The mean nearest-neighbour distance of Al9Ir2 (P2_1/c) should come to 2.5344 Å, within 0.0007 Å. Calculations in VASP 6.6.1 with PBE show at which strain along [001] under uniaxial stress this happens. Runs are possible only at -3.6, -2.4, -1.2 and 0 %.

At 0 %, the first result is 2.5390 Å. Because stretching a crystal usually moves its atoms apart, a value that is too high calls for a step toward −1.2 %. That run yields 2.5340 Å. With this result inside the tolerance, the search ends. It takes two runs in all. By interpolation between the runs, exactly 2.5344 Å would lie near −1.10 %.